## Target volume per atom for RbKHgO2 (I4mm): search over the strain along [001] under uniaxial stress

The question is at which strain along [001] under uniaxial stress the volume per atom of RbKHgO2 (I4mm) reaches 24.255 Å³, within 0.010 Å³. It is answered by PBE calculations in VASP 6.6.1. The runs are restricted to -2.4, -1.2, 0, +1.2 and +2.4 %.

A starting run at 0 % yields 24.371 Å³. It is known that stretching a crystal usually gives it more volume. With the current value too high, the search was therefore moved to -1.2 %, which gave 24.311 Å³. About -2.3 % is obtained as a linear estimate from the last two runs. -2.4 % is the nearest setting available, and 24.249 Å³ is found there. This result is accepted, as it falls within the tolerance of the target. The search required three runs.